### Finding the pressure that gives PbTe (rock salt) a chosen isotopically pure lattice thermal conductivity at 300 K

The aim is to find the pressure at which the isotopically pure lattice thermal conductivity at 300 K of PbTe (rock salt) reaches 3.37 W/(m K), within 0.10 W/(m K). Calculations with PBEsol in Quantum ESPRESSO 7.5 answer this. Only the settings 0, 0.5, 1 and 2 GPa are accessible in the calculations.

The first run, at 0 GPa, gives 2.81 W/(m K). The first run was made at an extreme setting. Its result was too low. This left only the settings on one side as candidates. The next choice was 1 GPa, which gave 3.90 W/(m K). A linear estimate from the last two results points to about 0.51 GPa. The run at 0.5 GPa, the closest available setting, gives 3.35 W/(m K). The result meets the target of 3.37 W/(m K) within the tolerance. No further run is needed, and the search ends after three runs.